For ZnTe (wurtzite), the strain along [0001] under uniaxial stress is varied until the basal-plane lattice thermal conductivity at 300 K is 17.26 W/(m K) within 0.05 W/(m K). Each run is a PET-OMAD-S+D3(BJ) calculation in UPET. The settings open to us are limited to 0, +0.8, +1.6 and +2.4 %.

A first calculation at 0 % yields 16.60 W/(m K). The first run used an extreme setting and gave a value that is too low, so only settings on one side remain. Next is +0.8 %, which gives 16.95 W/(m K). A linear estimate from the last two runs points to about +1.51 %. The closest available setting, +1.6 %, gives 17.29 W/(m K). The search ends with this run, as the result lies within the tolerance.